## Si3Ge3N8 (P-6): finding the right share of Si replaced by Sn for a target lattice parameter a

This search looks for the share of Si replaced by Sn that brings the lattice parameter a of Si3Ge3N8 (P-6) to 8.496 Å (tolerance 0.030 Å). Calculations use PBE in GPAW 26.7.0. The available settings are limited to 0, 33.3, 66.7 and 100 %, and the answer must be sought among these.

Starting point 33.3 %, result 8.152 Å. That falls short, but one run isn't enough to pick a direction. At 100 % we get 8.513 Å. That is within the tolerance, so the search stops here after two runs. Interpolated between runs, exactly 8.496 Å would come at roughly 96.9 %.